Finding the pressure that gives Cu3Ag3Sn2 (R3m) the wanted mean nearest-neighbour distance

This entry searches for the pressure at which the mean nearest-neighbour distance of Cu3Ag3Sn2 (R3m) is 2.711 Å, allowing 0.002 Å. r2SCAN calculations in VASP 6.6.1 supply the values. The setup allows runs at 0, 1.5, 3, 4.5 and 6 GPa, with no settings in between or beyond these.

At 0 GPa the result is 2.724 Å. The value so far is too high. Since pressure usually brings the atoms closer together, the next run moves to 3 GPa, which gives 2.701 Å. From the last two runs, a linear estimate gives 1.7 GPa. The closest setting available is 1.5 GPa, and it gives 2.712 Å. The target of 2.711 Å is now met within the tolerance, so the search ends after three runs.